Finding the share of Si replaced by Sn that gives Si3Ge3N8 (Pm) a target density

The question here is at which share of Si replaced by Sn the density of Si3Ge3N8 (Pm) reaches 5.09 g/cm³, within 0.09 g/cm³, and we answer it with PBEsol+D3 calculations in SIESTA. Only the settings 0, 33.3, 66.7 and 100 % are available for runs, so the search is limited to these.

The first run, at 66.7 %, gives 5.28 g/cm³. That is above the target. To see which way the value moves, we also ran at 100 % and obtained 5.66 g/cm³. That moved away from the target, so we turn around and try 0 %, which yields 4.29 g/cm³. The target falls between the values at 0 % and 66.7 %. A run at 33.3 %, in between, yields 4.84 g/cm³. We have to stop here without a match. The settings 33.3 % and 66.7 % sit next to each other, and their results bracket the target of 5.09 g/cm³, but both miss it by more than the tolerance allows. The better one is 66.7 %, at 5.28 g/cm³, and a straight line between them crosses the target near 52 %.